**The formation energy of crystals that contain cadmium and a search for a chosen value**

This search asks which of 16 crystals that contain cadmium reaches a formation energy of -1.57 eV/atom, within 0.08 eV/atom. We use MACE-MPA-0 in MACE 0.3.16 and calculate one candidate at a time.

We begin with what earlier calculations tell us: the volume per atom of every candidate, shown in the table below.

```json
[
  {"candidate": "MgAl4CdS8", "structure": "F-43m", "volume per atom (Å³)": 19.480},
  {"candidate": "Mg2Zn3CdS6", "structure": "P31m", "volume per atom (Å³)": 22.162},
  {"candidate": "Be3CdTe3Se", "structure": "Pmm2", "volume per atom (Å³)": 24.470},
  {"candidate": "Cd2Sn2Te3Se", "structure": "P4/mmm", "volume per atom (Å³)": 29.444},
  {"candidate": "Cd6TeSe4S", "structure": "Cm", "volume per atom (Å³)": 30.588},
  {"candidate": "MgCdSn2O6", "structure": "R3", "volume per atom (Å³)": 12.509},
  {"candidate": "Zn4CdO5", "structure": "R3m", "volume per atom (Å³)": 13.246},
  {"candidate": "ZnCdC2O6", "structure": "R32", "volume per atom (Å³)": 10.902},
  {"candidate": "Mg2Cd3O5", "structure": "I-4m2", "volume per atom (Å³)": 14.931},
  {"candidate": "MgCd2TeSe2", "structure": "Cmc2_1", "volume per atom (Å³)": 31.221},
  {"candidate": "Cd2SnPb2S5", "structure": "R3m", "volume per atom (Å³)": 23.941},
  {"candidate": "EuCd2SbAs", "structure": "P-3m1", "volume per atom (Å³)": 27.842},
  {"candidate": "Zn2CdTe2O", "structure": "Cm", "volume per atom (Å³)": 23.924},
  {"candidate": "Cd2AsH", "structure": "P4/mmm", "volume per atom (Å³)": 18.661},
  {"candidate": "NbCd3", "structure": "Cu3Au type", "volume per atom (Å³)": 19.539},
  {"candidate": "ZnCdHgSe3", "structure": "P3m1", "volume per atom (Å³)": 28.227}
]
```

Our choice was guided by earlier results for crystals that contain cadmium, which show that those with a larger volume per atom mostly also have a higher formation energy. First we calculate NbCd3, which gives 0.15 eV/atom. Since we are above the target, we look for a smaller volume per atom. For ZnCdC2O6 it is 10.902 Å³, and the result is -1.55 eV/atom. With this result the crystal meets the requirement, and the search stops.